At which biaxial strain in the (001) plane does the mean nearest-neighbour distance of Sc3InN4 (C2/m) reach 2.227 Å, within 0.002 Å? We answer this with calculations using PET-MAD-S 1.6 in UPET 0.3.1. Runs are available at -3, -2, -1 and 0 % and at no other settings.

To begin, we try -3 %. The result is 2.194 Å.

The value so far is too low. We know that stretching a crystal usually moves its atoms apart, so the next setting to try is -2 %. It gives 2.212 Å.

From a linear estimate through the last two runs we get about -1.2 %, so we run at the nearest available setting, -1 %. It gives 2.227 Å.

That is within the tolerance, and no further runs are needed.